The goal is a crystal with an effective hole mass of 0.632 mₑ. A deviation of up to 0.020 mₑ is accepted. There are 12 crystals that contain gallium to choose from. We calculate them one by one with MVS in VASP. These calculations start from structures relaxed beforehand with r2SCAN.

For each candidate, the band gap is known from earlier work. The table collects these results.

```
candidate    structure  band gap (eV)
Al2Ga2SbP3        Amm2            1.0
GaAuS2           I-42d            1.1
GaAg2BiS4        I-42m            1.1
NaGaS2           I-42d            4.0
Al2Ga2SbAs3       Amm2            1.3
AlGaAg2S4        I-42m            2.1
GaTlCu2S4        I-42m            0.3
GaCu2BS4         I-42m            1.4
Be2GaCuS4        I-42m            2.8
LiGaS2           I-42d            4.2
ScGaCu2S4        I-42m            1.5
Ga2CuAsS2        I-4m2            0.9
```

Among crystals that contain gallium, earlier results link a larger band gap to a larger effective hole mass in most cases. This guides the search. For Be2GaCuS4, the first candidate, the effective hole mass is 0.739 mₑ. The value exceeds the target. A smaller band gap is called for. AlGaAg2S4 has 2.1 eV and gives 0.642 mₑ. This crystal meets the target of 0.632 mₑ. No more candidates need testing.